### Finding the biaxial strain in the (100) plane that gives GaCuAsCl (I2_12_12_1) its target volume per atom

The question for GaCuAsCl (I2_12_12_1) is at which biaxial strain in the (100) plane its volume per atom reaches 22.82 Å³, within 0.03 Å³. We answer it with PBE calculations in VASP. For this study, runs are limited to -2.4, -1.6, -0.8 and 0 %, with nothing in between.

Our first run is at -0.8 %. It comes out at 23.02 Å³.

So far the result is too high. We know that stretching a crystal usually gives it more volume, so that points to -1.6 % as the next setting. It gives 22.83 Å³.

That is inside the tolerance, so the search stops here after two runs.